Among 12 crystals that contain scandium, we seek one with a density of states near the Fermi level of 0.25 states/eV per atom (within 0.02 states/eV per atom). Candidates are calculated singly, with WC in SIESTA, until one meets this. The geometries were not relaxed with the method used here but beforehand with PBEsol.

For each candidate we already know the mean atomic mass, as listed below.

<table>
<tr><th>candidate</th><th>structure</th><th>mean atomic mass (u)</th></tr>
<tr><td>ScFe2RuO6</td><td>R3</td><td>35.4</td></tr>
<tr><td>Sc2AlFeO6</td><td>C2/m</td><td>26.9</td></tr>
<tr><td>La2ScTiO6</td><td>Pm</td><td>46.7</td></tr>
<tr><td>ScAg</td><td>CsCl type</td><td>76.4</td></tr>
<tr><td>ScMnCo</td><td>Imma</td><td>52.9</td></tr>
<tr><td>Sr2ScVO6</td><td>P4/mmm</td><td>36.7</td></tr>
<tr><td>ScNi2</td><td>cubic Laves</td><td>54.1</td></tr>
<tr><td>ScIn3</td><td>Cu3Au type</td><td>97.4</td></tr>
<tr><td>ScTaGe4</td><td>F222</td><td>86.1</td></tr>
<tr><td>Lu2Sc2Si3</td><td>P-6m2</td><td>74.9</td></tr>
<tr><td>ScAl3</td><td>Cu3Au type</td><td>31.5</td></tr>
<tr><td>ScGa3</td><td>Cu3Au type</td><td>63.5</td></tr>
</table>

Within crystals that contain scandium, earlier calculations suggest that a higher mean atomic mass usually comes with a higher density of states near the Fermi level. That tendency guides which candidate is tried next.

1. The search begins with ScIn3, for which the calculation gives 0.49 states/eV per atom.
2. The result is above the target. We therefore move to a lower mean atomic mass and take ScAg (76.4 u), which gives 0.82 states/eV per atom.
3. The result for ScAg moved away from the target, against the rule of thumb, so mean atomic mass is not all that counts. The search goes on. As the result lies above the target, the next choice is Sc2AlFeO6, with a lower mean atomic mass of 26.9 u. It gives 0.26 states/eV per atom.

That matches the target, 0.25 states/eV per atom, and the search ends here.